Runs with PBEsol in GPAW are made on 15 films that contain palladium, one candidate at a time, to find one with a maximum atomic spin moment of 3.3 μB to within 0.1 μB. From earlier work, the density of states near the Fermi level of each candidate is as follows.

| candidate | crystal structure | film | DOS within 0.2 eV of the Fermi level (states/eV per atom) |
|---|---|---|---|
| MnPd(110) | CsCl type | 17.4 Å | 0.503 |
| CoNiPd(110) | I4mm | 3.7 Å | 1.372 |
| Co5Pd(110) | P4/mmm | 5.4 Å | 1.391 |
| Mn2CoPd(110) | P4/mmm | 6.2 Å | 1.002 |
| FeCo2Pd2(001) | C2/m | 10.4 Å | 0.946 |
| Co3CuPd2(100) | – | 8 Å, Cu at the surface | 1.073 |
| Fe2PdPt(100) | I4/mmm | 3.8 Å | 0.953 |
| Co6Pd(100) | C2/m | 3.9 Å | 1.321 |
| VPd3(100) | I4/mmm | 7.6 Å | 1.012 |
| FePdRh2(110) | – | 8 Å, Fe at the surface | 1.370 |
| CoNi2Pd(001) | – | 9 Å, Co at the surface | 1.511 |
| CoPdGe(100) | P4/nmm | 3.6 Å | 1.038 |
| FeNi2Pd2Pt(100) | C2 | 8.7 Å | 1.134 |
| CoNiPd2(110) | Pmmm | 4.3 Å | 1.496 |
| Ni3Pd2(001) | Immm | 6.6 Å | 1.706 |

Among films that contain palladium, a higher density of states near the Fermi level has mostly gone with a smaller maximum atomic spin moment in earlier results. The search uses this as a guide.

We begin with Ni3Pd2(001). Its maximum atomic spin moment is calculated as 0.9 μB.

The value falls short, so we pick FeCo2Pd2(001), with a lower density of states near the Fermi level of 0.946 states/eV per atom. Result: 2.8 μB.

Since that is too low, MnPd(110) is run next for its lower density of states near the Fermi level (0.503 states/eV per atom). It gives 3.9 μB.

Stopping here. The target was 3.3 μB, and the results together with the guiding rule put the density of states near the Fermi level between 0.503 states/eV per atom and 0.946 states/eV per atom. No candidate still to be tried falls within that window. The nearest we got was FeCo2Pd2(001)'s value of 2.8 μB.